I looked for the biaxial strain in the (010) plane that brings the band gap of AlInSbP (Pmm2) to 0.90 eV, within 0.02 eV, using GLLB-SC in GPAW 26.7.0 and trying one setting after another. The crystal structures themselves had been relaxed beforehand with r2SCAN. I should add that I can only run the calculations at -1.5, -0.75, 0, +0.75 and +1.5 % and at nothing in between.

The first setting was 0 %, with a result of 0.69 eV. Since the result was too low and one point alone gives no direction, I added a run at -1.5 %, which came out at 0.43 eV. A linear estimate from the last two runs gives roughly +1.21 %, and since +1.5 % is the nearest available setting, I ran that and obtained 0.90 eV. Since this lies within the tolerance, the search was complete after three runs.